A defect formation energy of 3.582 eV, within 0.300 eV, is to be found among 15 indium vacancies. Calculations with r2SCAN in VASP are carried out for one candidate at a time.

Earlier calculations provide the outward shift of the neighbours for every candidate. These values are collected in the following table.

```
candidate   crystal structure                                               defect  mean outward shift of neighbours (Å)
Zn2In2S5                    –    In vacancy (4-fold site), sheet, cell of 35 atoms                                −0.218
In2TeSe                  R-3m                         In vacancy, cell of 27 atoms                                 0.047
In2O3                    Ia-3           In vacancy (site 1 of 2), cell of 39 atoms                                 0.179
Ga2In3As5                 R3m           In vacancy (site 2 of 3), cell of 29 atoms                                −0.341
In2SbP                   P3m1  In vacancy (next to 1 P and 3 Sb), cell of 35 atoms                                −0.457
In5AsP4                    Cm           In vacancy (site 4 of 5), cell of 29 atoms                                −0.160
Ga2InAsP2                  Cm                         In vacancy, cell of 35 atoms                                −0.171
AlIn2As3                I-4m2                         In vacancy, cell of 29 atoms                                −0.284
AlIn2As2P                Imm2                         In vacancy, cell of 29 atoms                                −0.197
Mg3In2SiO8                 Cm           In vacancy (site 1 of 2), cell of 27 atoms                                 0.163
AlInS3               P6_3/mmc                         In vacancy, cell of 29 atoms                                 0.051
MgIn2S4                spinel                         In vacancy, cell of 27 atoms                                 0.201
Ga3In2As5                Imm2                         In vacancy, cell of 29 atoms                                −0.324
GaIn3P4                    Cm           In vacancy (site 1 of 3), cell of 31 atoms                                −0.068
InAlSb2                 P-4m2                         In vacancy, cell of 31 atoms                                −0.315
```

In earlier results for indium vacancies, the defect formation energy mostly rises with the outward shift of the neighbours, a larger outward shift of the neighbours going with a higher defect formation energy. This trend guides the selection. The first candidate is the In vacancy in Mg3In2SiO8, for which a defect formation energy of 9.508 eV is obtained. The value is too high. The next candidate is therefore the In vacancy in Ga3In2As5, whose outward shift of the neighbours is smaller, at −0.324 Å, and for which 3.606 eV is obtained. The result lies within the tolerance of the target, so this is the crystal that was looked for, and the search is concluded after two runs.